# Determination of the share of Se replaced by O at which ZnSe (zinc blende) attains a target mean nearest-neighbour distance

For ZnSe (zinc blende), the share of Se replaced by O giving a mean nearest-neighbour distance of 2.053 Å, with a tolerance of 0.020 Å, was searched for. The calculations were carried out at the PET-MAD-S 1.6 level using UPET. No runs can be carried out except at 0, 25, 50, 75 and 100 %.

The starting point was 25 %, for which 2.200 Å was found. With the value above the target and only one run available, a second point was required. At 50 %, 2.136 Å was obtained. According to a straight line through the last two runs, the target lies at about 82 %. The closest setting available, 75 %, gave 2.060 Å. The tolerance is met, and the search is concluded with three runs in total.